Finding the biaxial strain in the (0001) plane that gives YAlO3 (R32) the in-plane stress we want

We now use MACE and MACE-MPA-0 to find out at what biaxial strain in the (0001) plane the in-plane stress of YAlO3 (R32) comes to 3.4 GPa, allowing a tolerance of 0.7 GPa. We are limited to a fixed set of settings here, namely -2, -1, +1 and +2 %, so no other values can be chosen.

A first run at -1 % returns -3.4 GPa.
So far the value is too low. Since more stretching needs more tensile stress, the next setting to try is +1 %, which gives 3.3 GPa.
This is within the tolerance, so the search ends here.